Search over pressure for a chosen volume per atom of Pd (fcc)

I looked for the pressure that gives Pd (fcc) a volume per atom of 14.364 Å³, allowing 0.020 Å³ either way. The calculations use PBEsol in ABINIT. The available runs cover 0, 2.5, 5 and 7.5 GPa and nothing in between.

The run at 0 GPa comes out at 14.527 Å³. With the value too high, I used what is known from physics: pressure lowers the volume per atom. That pointed me to 5 GPa, and the run gave 14.198 Å³. A linear estimate gives about 2.5 GPa. The nearest available setting is 2.5 GPa, and there the value is 14.356 Å³. That is within the tolerance, so I ended the search here after three runs.